I searched 10 crystals of space group P-3m1 for one with a band gap of 1.43 eV, allowing 0.06 eV either way. The band gap of each candidate came from a separate HSE06+D3 calculation in VASP. The table below lists the volume per atom for each candidate, as known from earlier calculations.

| candidate | volume per atom (Å³) |
|---|---|
| Al2Cd2Se5 | 24.505 |
| In2Se3 | 26.134 |
| TiAs2O6F2 | 14.254 |
| Zr2Se3S | 25.312 |
| WSeS | 19.080 |
| Zr2SeS3 | 23.950 |
| Sb2Te3 | 33.079 |
| In2TeSe | 33.203 |
| V2Pd3S8 | 23.389 |
| Mg2Al2Se5 | 23.155 |

The choice is guided by earlier results for crystals of space group P-3m1: in those, a larger volume per atom mostly came with a smaller band gap. Starting with Mg2Al2Se5, the calculated band gap is 2.21 eV. That is too high, so the next candidate should have a larger volume per atom: In2Se3, with a volume per atom of 26.134 Å³. It gives 0.76 eV. The last two results, joined by a straight line, reach the target at a volume per atom near 24.757 Å³. Al2Cd2Se5 is the nearest remaining candidate, at 24.505 Å³, and comes out at 1.34 eV. Drawing a straight line through the last two points, the target should lie near a volume per atom of 24.252 Å³. The closest remaining candidate is Zr2SeS3 at 23.950 Å³, which gives 1.45 eV. That is close enough to 1.43 eV, so the search stops with this crystal.